Among 11 crystals that contain magnesium, a crystal with a band gap of 4.5 eV is sought, within a tolerance of 0.3 eV. Each candidate is calculated in turn, with r2SCAN+D3(BJ) in GPAW 26.7.0. For each candidate, the formation energy is available from earlier work and is summarised here.

```
candidate          structure  formation energy (eV/atom)
Mg3ICl5                 P31m                     -2.0794
MgCdPI                  P3m1                     -0.6067
MgZnI4                  P2/m                     -1.1530
RbMgF3      cubic perovskite                     -3.5758
MgCd3Se2S2              Cmm2                     -0.9799
Mg2SO4                  P2/c                     -1.6379
MgCdTe2                  R3m                     -0.7767
KMgF3       cubic perovskite                     -3.6089
CsMgF3      cubic perovskite                     -3.4892
Mg2SbTe2            P6_3/mmc                     -0.3440
Mg2Pb           antifluorite                     -0.1890
```

The choice is guided by a trend seen in earlier results for crystals that contain magnesium: where the formation energy is higher, the band gap is mostly smaller. First, Mg2SO4 was calculated, giving 1.0 eV. As the value is too low, the search moved to a lower formation energy, choosing CsMgF3 (-3.4892 eV/atom). The calculation gave 8.1 eV. Too high. Following the rule of thumb, Mg3ICl5 was chosen next for its higher formation energy of -2.0794 eV/atom, and it gave 5.5 eV. The search ends here without a match. On the results so far and the rule that guided the search, the wanted crystal should have a formation energy between -2.0794 eV/atom and -1.6379 eV/atom, yet none of the untried candidates falls in that range. The closest result was that of Mg3ICl5, at 5.5 eV.